This search looks for the strain along [11-20] under uniaxial stress at which ZnSnO3 (R3c) has a transverse strain of 0.3 %, within 0.1 %. Each run uses rigid-ion Morse in LAMMPS. Runs are available only at -2, -1, +1 and +2 %.

The first run, at +2 %, gives −0.5 %. So far the result is too low. Because a crystal that is stretched in one direction usually shrinks across it, the search moved to −1 %. That run gave 0.3 %. No further runs are needed. The tolerance is met.